Goal: find among 12 crystals that contain cadmium a crystal whose Young's modulus is 45.9 GPa, within 2.0 GPa. Each candidate was calculated separately with PBEsol in VASP.

Earlier calculations had given the formation energy for every candidate, as shown in the following table.

| candidate | structure | formation energy (eV/atom) |
|---|---|---|
| MgZn2CdSe4 | Pm | −0.761 |
| CaCdAu2 | Heusler | −0.538 |
| BaCd2As2 | P-3m1 | −0.641 |
| CdAl2O4 | Imma | −2.354 |
| Zn3CdS4 | P3m1 | −0.742 |
| CdPb3S4 | R-3m | −0.538 |
| Cd3TeSe2 | P-3m1 | −0.386 |
| Zn2Cd2Te3Se | C2 | −0.434 |
| Zn3CdSe3S | R3m | −0.652 |
| CdTe | P6_422 | −0.297 |
| Mg3Zn2CdSe6 | P3m1 | −0.903 |
| CaCdC2O6 | R-3 | −1.891 |

For crystals that contain cadmium, earlier results indicated that the Young's modulus is mostly lower where the formation energy is higher. The choice was guided by this.

The search began with Cd3TeSe2. Its Young's modulus was 71.3 GPa. This was too high, so a crystal with a higher formation energy came next: CdTe, whose formation energy is −0.297 eV/atom. It gave 46.3 GPa. It was within the tolerance, so this crystal was the one sought and the search stopped.